Which of 10 crystals of three elements has an electronic permittivity of 4.0 within 0.1? Candidates calculated in turn with PBEsol using VASP. Candidates with their minimum direct gap, as calculated before:

| candidate | structure | minimum direct gap (eV) |
|---|---|---|
| TiGeO3 | P4mm | 2.591 |
| LiZnF3 | Pnma | 3.951 |
| Al5InN6 | R3 | 2.905 |
| K4SnS4 | P-43m | 1.959 |
| LiSrH3 | cubic perovskite | 2.649 |
| Ga2Se2S | Imm2 | 1.311 |
| SiGeO4 | P2_12_12 | 3.333 |
| Rb2Pt3S4 | Fmmm | 1.447 |
| AlGa2N3 | Imm2 | 2.438 |
| Na3SbS4 | I-43m | 1.847 |

Among crystals of three elements, those with a larger minimum direct gap have mostly had a lower electronic permittivity in earlier results, so the search uses minimum direct gap as a guide. Start with TiGeO3: 6.4. Too high, so the search moves to a larger minimum direct gap. LiZnF3, with 3.951 eV, gives 2.4. Estimate by straight line: minimum direct gap ≈ 3.407 eV. Next SiGeO4 (3.333 eV): 4.0. Result for SiGeO4: 4.0. Within tolerance. Search ends.